The question here is at which strain along [010] under uniaxial stress the band gap of Si2GeSnO8 (P2/m) comes within 0.010 eV of 1.769 eV. I answered it with PBE calculations in CP2K. The answer has to come from runs at 0, +1, +2 and +3 %, as I cannot run at any other setting.

My first run was at +2 %, and the result is 1.840 eV. This is above the target. To learn which way to go, I made a second run at 0 % and obtained 1.971 eV. The linear estimate from the last two runs is about +3.1 %. I used +3 %, the nearest setting available, and it gives 1.776 eV. I accepted this value, since it lies within the tolerance, and made no further runs.